We look for a crystal among 12 crystals that contain bismuth whose Young's modulus is 93.71 GPa, to within 4.00 GPa. Each candidate is calculated in turn, using MACE-MPA-0 in MACE 0.3.16.

The candidates and their formation energies, known from earlier calculations, are shown in the table below.

```json
[
  {"candidate": "BaSr3Hg2Bi4 (Cm)", "formation energy (eV/atom)": -0.67},
  {"candidate": "Ba4BiSb2AsO12 (I4/mmm)", "formation energy (eV/atom)": -2.11},
  {"candidate": "Li2BiPO6 (R3)", "formation energy (eV/atom)": -1.74},
  {"candidate": "SnPbBi2Cl2O4 (Amm2)", "formation energy (eV/atom)": -1.43},
  {"candidate": "TaNbBi2O8 (P2)", "formation energy (eV/atom)": -2.32},
  {"candidate": "CuGeBiSe (R3m)", "formation energy (eV/atom)": -0.05},
  {"candidate": "AgAuBi2 (Immm)", "formation energy (eV/atom)": 0.05},
  {"candidate": "Ni3Sn2Bi2 (Cm)", "formation energy (eV/atom)": -0.09},
  {"candidate": "Bi3SbPClO4 (Cm)", "formation energy (eV/atom)": -1.04},
  {"candidate": "BiSb (rock salt)", "formation energy (eV/atom)": 0.02},
  {"candidate": "KLiBi2O6 (R3)", "formation energy (eV/atom)": -1.25},
  {"candidate": "MgBi2O6 (Pmn2_1)", "formation energy (eV/atom)": -1.31}
]
```

Earlier results indicate a rule for crystals that contain bismuth. Those with a higher formation energy mostly show a lower Young's modulus. The search relies on this rule.

1. We start with MgBi2O6. The calculation gives 126.26 GPa.
2. This is too high. A crystal with a higher formation energy is next: Bi3SbPClO4, with −1.04 eV/atom. It gives 41.65 GPa.
3. From a linear estimate through the last two points, the target lies at a formation energy of about −1.21 eV/atom. KLiBi2O6, at −1.25 eV/atom, comes closest and returns 93.01 GPa.

The tolerance is met by this crystal. The search took three runs in total.